A mean nearest-neighbour distance of 2.6329 Å, within 0.0300 Å, is sought among 9 crystals that contain calcium, calculating the candidates one by one with PBEsol in VASP 6.6.1.

The candidates and their known mean atomic mass are these:

| candidate | structure | mean atomic mass (u) |
|---|---|---|
| SrCaHfTiO6 | I-4 | 45.00 |
| Ca2HfNbO6 | P4/mmm | 44.75 |
| CaMoO4 | I4_1/a | 33.34 |
| Ca4SnPbO8 | P2/m | 43.87 |
| Ca2Cu2AsP | P-6m2 | 52.19 |
| CaBrF | P4/nmm | 46.33 |
| CaCuAs | P6_3/mmc | 59.52 |
| CaSbCN | R3m | 46.96 |
| CaCu2GeTe4 | Aem2 | 93.77 |

Among crystals that contain calcium, a higher mean atomic mass has mostly come with a larger mean nearest-neighbour distance in earlier results, which guides the selection. Starting with SrCaHfTiO6, the result is 2.0763 Å. Since the result is too low, CaCuAs is taken next, with its higher mean atomic mass of 59.52 u. It gives 2.6226 Å. The crystal sought is thus found, its value meeting the target of 2.6329 Å within the tolerance.